Screening crystals of three elements for a target formation energy

A search was undertaken among 15 crystals of three elements for a formation energy of -1.92 eV/atom, within 0.10 eV/atom. Candidates are treated individually, with PBE+U in VASP. The table below gives the known mean atomic mass for every candidate.

| candidate | mean atomic mass (u) |
|---|---|
| MnAg6O4 (P4_2/nmc) | 69.7 |
| K3VO3 (P2_13) | 30.9 |
| CsV4O8 (Cm) | 35.7 |
| Gd5Zn2Ru3 (I2_13) | 122.0 |
| EuDy2Ge4 (Cmcm) | 109.6 |
| Cs2V6O13 (C2/m) | 37.1 |
| Sr2Co3O5 (C2/m) | 43.2 |
| GdZn10Ru2 (Cmcm) | 77.9 |
| Eu3Al4Ni4 (I-43m) | 72.6 |
| Y3FeO6 (Cmc2_1) | 41.9 |
| Eu2Ga2Co15 (R-3m) | 69.9 |
| V2MoO6 (P2_1/c) | 32.6 |
| TaV2O6 (P4_2nm) | 42.1 |
| LaMn7O12 (C2/m) | 35.8 |
| Gd2In17Ru4 (I-42m) | 116.1 |

Earlier results for crystals of three elements show that those with a higher mean atomic mass mostly have a higher formation energy, and this guides the choice of candidates.

The search started from V2MoO6, for which the calculated formation energy is -2.34 eV/atom. The last result is too low, so a crystal with a higher mean atomic mass was taken next: Sr2Co3O5, with a mean atomic mass of 43.2 u. It gave -1.94 eV/atom. This crystal is therefore the one sought, and the search is concluded after two runs.